## Search for a target minimum direct gap among crystals of two elements

The search looks among 8 crystals of two elements for one with a minimum direct gap of 3.61 eV, within 0.20 eV. Candidates are calculated one by one with DD-RSH-CAM in VASP. The crystal structures were relaxed beforehand with r2SCAN.

For each candidate, the mean atomic mass is known in advance:

\begin{tabular}{lrr}
\hline
candidate & structure & mean atomic mass (u) \\
\hline
InP & P4\_2/mnm & 73 \\
Ga2O3 & R3m & 37 \\
MgS & R3m & 28 \\
PbTe & rock salt & 167 \\
HfO2 & P2\_1/c & 70 \\
Si3N4 & P6\_3/m & 20 \\
SiC & zinc blende & 20 \\
In2O3 & C2/m & 56 \\
\hline
\end{tabular}

Earlier data on crystals of two elements show that the minimum direct gap is mostly smaller where the mean atomic mass is higher. This holds for crystals of two elements and directs the search.

First, InP is calculated: 1.39 eV. The result falls short of the target. MgS, whose mean atomic mass is lower at 28 u, follows and gives 5.39 eV. A linear estimate from the last two results gives a mean atomic mass of about 48 u. Of the remaining candidates, In2O3 (56 u) is closest. It yields 3.66 eV. This is the crystal that was looked for, and the search ends.